The task is to find, among 12 crystals that contain iron, a crystal with a transverse speed of sound of 2.27 km/s, within 0.04 km/s. The transverse speed of sound is computed for one candidate after another, using PET-OMat-S in UPET.

Earlier calculations give the volume per atom of each candidate. The table below lists these values.

\begin{tabular}{lrr}
\hline
candidate & structure & volume per atom (Å³) \\
\hline
TaFe2B4 & Immm & 8.58 \\
MnFeCo3Ni3 & P4mm & 11.11 \\
FeNi2Pt2 & Imm2 & 13.16 \\
Sc2FeBiO6 & Cm & 17.98 \\
FeMo2 & P-3m1 & 14.41 \\
FePdPt & P3m1 & 14.49 \\
Fe3GePb2 & P-6m2 & 18.10 \\
NaMnFeO4 & Imma & 11.60 \\
MnFe14Co & Cmmm & 11.39 \\
FeRh & CsCl type & 13.54 \\
ScFeBi2O6 & R3 & 13.47 \\
Fe4Ni & I4/m & 11.57 \\
\hline
\end{tabular}

Among crystals that contain iron, a larger volume per atom mostly goes with a lower transverse speed of sound. This is known from earlier results. It helps us choose the next candidate. Step 1: calculate TaFe2B4. The result is 4.40 km/s. This is too high. So we choose a crystal with a larger volume per atom: Fe3GePb2, with 18.10 Å³. It gives 1.91 km/s. The result falls short of the target. The next candidate should have a smaller volume per atom. We take FePdPt, whose volume per atom is 14.49 Å³, and obtain 2.28 km/s. The result agrees with the target 2.27 km/s within the tolerance. The search ends with this crystal after three runs.